# Dependence of the lattice parameter a of La2AlAs3 (P-6m2) on the pressure and search for a target value

Runs at different values of the pressure were performed with PBEsol in VASP in order to bring the lattice parameter a of La2AlAs3 (P-6m2) to 4.0675 Å, within 0.0020 Å. Runs are possible at 0, 0.5, 1, 1.5 and 2 GPa only, and no other settings were considered.

Starting at 1.5 GPa, the calculation yields 4.0464 Å. It is known that pressure usually shortens the lattice parameters. With the value so far too low, 1 GPa was therefore calculated next, giving 4.0573 Å. Assuming a linear dependence between the last two points, the target would be reached at about 0.53 GPa. At 0.5 GPa, the nearest setting available, 4.0686 Å is obtained. Since the deviation from 4.0675 Å is within the tolerance, this setting was accepted and the search was terminated after three runs.

For reference, the full sequence of runs is provided in the table that follows.

```
pressure (GPa)   a (Å)
1.5             4.0464
1               4.0573
0.5             4.0686
```